## Search for a wanted maximum zone-centre phonon frequency without LO shift among crystals that contain hafnium

We look for a crystal with a maximum zone-centre phonon frequency without LO shift of 143 cm⁻¹, within 20 cm⁻¹, among 9 crystals that contain hafnium. Candidates are calculated one at a time with PBEsol, using GPAW. The known mean atomic mass of all candidates is listed below.

```
candidate  structure  mean atomic mass (u)
ZrHfZn          I4mm                 111.7
ZrHfCN        P4/mmm                  73.9
HfCu       CsCl type                 121.0
HfV3N4        P4/mmm                  48.4
HfTi2SnO8         P2                  43.4
HfMoPC          P3m1                  79.4
HfNbN2      P6_3/mmc                  74.9
Sc3HfN4        Pm-3m                  46.2
SrHfP2          R-3m                  82.0
```

The selection is guided by a trend seen in earlier results for crystals that contain hafnium: a higher mean atomic mass mostly comes with a lower maximum zone-centre phonon frequency without LO shift.

First, ZrHfZn is calculated, giving 190 cm⁻¹.

This is too high, so the next candidate has a higher mean atomic mass: HfCu, whose mean atomic mass is 121.0 u. It gives 150 cm⁻¹.

This is the crystal the search was looking for.